The task is to pick from 12 crystals of space group R3m the one whose density is 6.4 g/cm³, to within 0.2 g/cm³. Each candidate in turn is calculated with r2SCAN, using VASP 6.6.1.

The table gives the known mean atomic mass of each candidate.

```
candidate     mean atomic mass (u)
GeSnTeSe                     99.48
CoNi2Ru2Si10                 43.95
Cd3PbS4                      84.08
MgZnIN                       57.65
In5Sb2As2P                   99.84
TiTaNb2Ni8                   73.68
MgSnAs2                      73.21
SnTe                        123.16
TaAlW5Mo                    152.89
Ge3PbTe4                    116.94
V6Bi3Sb                     105.44
AgNO3                        33.97
```

Among crystals of space group R3m, those with a higher mean atomic mass mostly have a higher density, according to earlier results. The search follows this.

1. MgSnAs2 is tried first. Its density is 4.4 g/cm³.
2. This lies below the target. We move to a higher mean atomic mass and pick In5Sb2As2P (99.84 u). It gives 5.4 g/cm³.
3. With a straight line through the last two results, we expect the target near a mean atomic mass of 126.47 u. We take SnTe (123.16 u) and get 6.3 g/cm³.

This is the crystal we looked for.